Here the task was to find, among 12 crystals that contain thallium, a crystal with a shear modulus of 17 GPa (tolerance 1 GPa). We worked through them one by one with PET-MAD-S 1.6 calculations in UPET 0.3.1.

Earlier calculations had already given us the formation energy of all the candidates. They are listed here.

```json
[
  {"candidate": "Tl2IBr", "structure": "P4/mmm", "formation energy (eV/atom)": -0.977},
  {"candidate": "KTlTe", "structure": "Pnma", "formation energy (eV/atom)": -0.846},
  {"candidate": "TlAgS2", "structure": "I-42d", "formation energy (eV/atom)": -0.257},
  {"candidate": "CsTlCl2", "structure": "P-3m1", "formation energy (eV/atom)": -1.703},
  {"candidate": "Tl2BiSbTe4", "structure": "C2/m", "formation energy (eV/atom)": -0.327},
  {"candidate": "InTlAg2S4", "structure": "I-4", "formation energy (eV/atom)": -0.423},
  {"candidate": "TiZnTl2S4", "structure": "C2/m", "formation energy (eV/atom)": -0.951},
  {"candidate": "CsHfTlF6", "structure": "P3m1", "formation energy (eV/atom)": -3.460},
  {"candidate": "KTlAs2F12", "structure": "P-1", "formation energy (eV/atom)": -2.509},
  {"candidate": "TlAgSe2", "structure": "I-42d", "formation energy (eV/atom)": -0.256},
  {"candidate": "TiTlCuN2", "structure": "P-4m2", "formation energy (eV/atom)": -0.405},
  {"candidate": "Mg10GaTl", "structure": "C2", "formation energy (eV/atom)": -0.022}
]
```

Earlier work on crystals that contain thallium had shown that a higher formation energy mostly meant a higher shear modulus, so we chose accordingly. Our first calculation was for InTlAg2S4 and gave a shear modulus of 11 GPa. With the result below the target, we chose Mg10GaTl, which had a higher formation energy at -0.022 eV/atom, and got 17 GPa. So this was the crystal we had been looking for.